We search 11 crystals that contain aluminium for a longitudinal speed of sound of 5.66 km/s. The tolerance is 0.10 km/s. Candidates are calculated one at a time with PET-MAD-S 1.6 in UPET. For each candidate, earlier calculations provide the volume per atom. These values are collected below.

| candidate | volume per atom (Å³) |
|---|---|
| Al2InBAs4 (P3m1) | 21.9 |
| TiAlIrRu (P4mm) | 14.1 |
| Al2CdCu (P-3m1) | 18.6 |
| Li2Al3Ag3 (Pmmn) | 16.0 |
| Al5InAs5P (Pm) | 23.4 |
| ZrAlPd (Imma) | 16.9 |
| ScAl2GaN4 (R3m) | 9.3 |
| Ti4Al5Ag (P4/mmm) | 16.1 |
| AlRu3 (Immm) | 13.5 |
| AlIn3Sb2P2 (Fmm2) | 28.6 |
| ScAl2InN4 (Pm) | 12.6 |

Among crystals that contain aluminium, a larger volume per atom mostly goes with a lower longitudinal speed of sound. Earlier results show this. It guides which candidate to try next. We start with ScAl2InN4. The result is 7.84 km/s. The result is too high. Al2InBAs4 has a larger volume per atom, namely 21.9 Å³. It comes out at 5.27 km/s. The linear estimate from the last two results is a volume per atom of about 20.5 Å³. Among the remaining candidates, Al2CdCu is nearest, with 18.6 Å³. The result is 4.63 km/s. The rule of thumb does not hold for Al2CdCu. Its result moved away from the target. Clearly, the volume per atom is not the only factor. We are below the target. We pick a crystal with a smaller volume per atom. That is TiAlIrRu, with 14.1 Å³, and it gives 5.68 km/s. This is the crystal we wanted. No further candidates are needed.